There are 13 crystals that contain titanium to choose from. The target is a formation energy of -0.97 eV/atom, with a tolerance of 0.07 eV/atom. The candidates are calculated one after another with optB88-vdW in VASP.

For each candidate, the volume per atom is already known from earlier work. The table shows these values.

| candidate | structure | volume per atom (Å³) |
|---|---|---|
| TiVSi4 | F222 | 13.613 |
| TiC | rock salt | 10.182 |
| HfTi2N3 | I4/mmm | 10.423 |
| ZrTi2N3 | I4/mmm | 10.580 |
| Ti2Co3PtIr2 | C2/m | 13.308 |
| TiMoN | I4_1md | 12.077 |
| Ti2Co3Ir3 | R-3m | 13.219 |
| TiIn | Pmma | 19.282 |
| TiAlRu2 | Heusler | 14.058 |
| TiMo | Cmmm | 15.825 |
| Hf3TiN4 | P4/mmm | 11.234 |
| TiNbRu2 | Heusler | 15.330 |
| Li2TiAl | Heusler | 14.750 |

Earlier results for crystals that contain titanium show a trend. Those with a larger volume per atom mostly have a higher formation energy. We use this to guide the choice.

First, TiAlRu2 is calculated. The result is -0.76 eV/atom. This is too high. The next choice is Ti2Co3PtIr2, which has a smaller volume per atom of 13.308 Å³. Its result is -0.53 eV/atom. For Ti2Co3PtIr2, the value went further from the target. This does not fit the rule of thumb. The volume per atom alone does not decide the result. I continued the search. Since the value is too high, the search moves to a smaller volume per atom. The next candidate is TiMoN, with 12.077 Å³. It gives -0.96 eV/atom. This crystal meets the target. No further candidates need to be checked.